Sequential PBE calculations in VASP 6.6.1 are used to identify, among 9 crystals that contain nitrogen, a crystal with an elastic constant C33 of 187 GPa within 30 GPa. Earlier calculations give the formation energy of each candidate:

```
candidate,formation energy (eV/atom)
Zn2PbN2 (P-3m1),0.367
GeSnN2 (R3m),0.168
Al2GaInN4 (P-42m),-0.732
YInN2 (P-4m2),-0.662
Sc4AlN5 (R-3m),-1.730
TaVN2 (P-6m2),-1.113
TaN (WC type),-1.151
SrMg2N2 (P-3m1),-0.710
TiWN (P3m1),-0.766
```

Earlier results for crystals that contain nitrogen show that a higher formation energy mostly accompanies a lower elastic constant C33. This trend guides the choice of candidates. Initial candidate: YInN2, with 132 GPa. The result is too low. Next is a crystal with a lower formation energy: TiWN, with -0.766 eV/atom. It gives 440 GPa. The next candidate, SrMg2N2, has a higher formation energy of -0.710 eV/atom, chosen because the last result was too high. Its result is 179 GPa. With this result, the crystal matching the target of 187 GPa is found.